The task is to find the share of P replaced by As at which Al2Ga3P5 (Cm) has a band gap of 1.24 eV, to within 0.03 eV. The band gap is calculated with PBE+D3(BJ) in GPAW. The available settings are 0, 40, 60, 80 and 100 %, and no other values can be run.

A first run is made at 100 %, and it gives 1.01 eV. Next comes 80 %, which gives 1.23 eV. It is chosen because the first run, made at the extreme setting, gave a value that was too low, so only settings on the opposite side are left to try. The search is therefore complete after two runs, with the result within the tolerance.